Calculations with PET-OMAD-S in UPET were used to find the thickness of a film with (110) faces at which the surface energy of MgHfN2 (I-42d) is 1.817 J/m², within 0.002 J/m². There are no runs outside 3.4, 5.1, 6.9 and 8.6 Å, so intermediate settings cannot be checked.

First run, at 6.9 Å: 1.812 J/m².

Too low. With a single point the direction is unknown, so a second run at 8.6 Å: 1.818 J/m².

This meets the target within the tolerance. Total: two runs.